### Volume per atom of Ta2NbN3 (P-62m) as a function of biaxial strain in the (0001) plane

For Ta2NbN3 (P-62m), the biaxial strain in the (0001) plane is to be found at which the volume per atom equals 10.743 Å³ to within 0.010 Å³. The question is answered by calculations with PBE, using Quantum ESPRESSO. No settings other than -1.5, -1, -0.5 and 0 % were considered in the calculations.

The value obtained in the first run, at 0 %, is 10.924 Å³. The next run used −1 %, which gave 10.745 Å³. This setting was chosen on the side indicated by physics, since stretching a crystal usually gives it more volume and the preceding value was too high. The deviation from the target is within the tolerance. The search was therefore closed.